# Finding the biaxial strain in the (001) plane that gives Mn2CoNi (Pmmm) the wanted volume per atom

Using PBEsol in VASP, we looked for the biaxial strain in the (001) plane at which the volume per atom of Mn2CoNi (Pmmm) comes to 10.295 Å³, allowing a deviation of 0.030 Å³. The available runs are restricted to -2, -1, 0, +1 and +2 %, and intermediate settings were not computed.

At -1 %, the starting point, the result is 10.422 Å³. So far the result is too high. Because stretching a crystal usually gives it more volume, the search continued with -2 % and obtained 10.281 Å³. That is close enough to the target, 10.295 Å³, and the search stops here after two runs. Between the runs, an interpolation places the exact value of 10.295 Å³ at roughly -1.90 %.